Which of 9 crystals that contain antimony has a c-axis thermal expansion coefficient at 300 K of 4 ×10⁻⁶/K, within 1 ×10⁻⁶/K? We calculate the c-axis thermal expansion coefficient at 300 K for one candidate at a time with PET-OMAD-S in UPET.

Earlier calculations provide the following values of the formation energy for the candidates.

| candidate | structure | formation energy (eV/atom) |
|---|---|---|
| GaSb | R-3m | −0.05 |
| KSnSb | P6_3mc | −0.34 |
| In4SbAs3 | P3m1 | −0.15 |
| AlGa2Sb3 | P3m1 | −0.12 |
| Al2GaSb2P | P3m1 | −0.21 |
| AlBSbN | R3m | −0.28 |
| AlGa3Sb4 | R3m | −0.12 |
| Al4Sb3As | P3m1 | −0.17 |
| NaLi5Sb2 | P3m1 | −0.60 |

The choice follows a trend in earlier results for crystals that contain antimony: where the formation energy is higher, the c-axis thermal expansion coefficient at 300 K is mostly smaller. The first candidate is GaSb, with a c-axis thermal expansion coefficient at 300 K of -12 ×10⁻⁶/K. This is too low, so the next candidate has a lower formation energy: Al2GaSb2P, at −0.21 eV/atom. It gives 4 ×10⁻⁶/K. With this result, the crystal matches the target, and the search finishes.